# Which of the crystals that contain nitrogen comes closest to the wanted density of states near the Fermi level

Which of 14 crystals that contain nitrogen has a density of states near the Fermi level of 0.50 states/eV per atom, within 0.02 states/eV per atom? The density of states near the Fermi level is calculated with PBEsol in the unnamed code, one candidate at a time. Earlier calculations provide the following mean nearest-neighbour distance for the candidates.

| candidate | structure | mean nearest-neighbour distance (Å) |
|---|---|---|
| AlGa4As4N | R3m | 2.29 |
| ScCu2N2Cl | P-6m2 | 2.08 |
| Zr2HfN3 | P-3m1 | 2.25 |
| MgZr2IN3 | P4/mmm | 2.30 |
| TiTa2N3 | P-6m2 | 2.18 |
| Ti3Al2RuN2 | P3m1 | 2.23 |
| In2AsN | P3m1 | 2.29 |
| Ti2RuMoN2 | Imm2 | 2.06 |
| HfTi2CN2 | I4/mmm | 2.11 |
| HfTi2N2O | I4mm | 2.09 |
| NbMoN2 | Pmm2 | 2.19 |
| Ti2N | I4_1/amd | 2.03 |
| Hf2Ti2TaN5 | Imm2 | 2.17 |
| W3Mo2N5 | Cm | 2.14 |

The choice is guided by earlier results for crystals that contain nitrogen. In these, a larger mean nearest-neighbour distance mostly accompanies a lower density of states near the Fermi level.

Hf2Ti2TaN5 is calculated first and gives a density of states near the Fermi level of 0.41 states/eV per atom.

The value lies below the target. Next comes W3Mo2N5, which has a smaller mean nearest-neighbour distance, namely 2.14 Å, and gives 0.50 states/eV per atom.

This crystal is the one sought, and the search ends.